Task: find the biaxial strain in the (001) plane at which the density of InAgW2O8 (P2/c) reaches 7.67 g/cm³, within 0.01 g/cm³. Calculations use MACE-MPA-0 in MACE 0.3.16. The run grid is fixed at -2.4, -1.6, -0.8 and 0 %. Points between these settings cannot be run.

First run, at -0.8 %: 7.52 g/cm³. It is known that stretching a crystal usually lowers its density. The value is too low, so -1.6 % is the next setting. It gives 7.59 g/cm³. By a straight line through the last two results, the target lies at about -2.51 %. Closest setting: -2.4 %. It gives 7.67 g/cm³. This falls within the tolerance, and the search is done.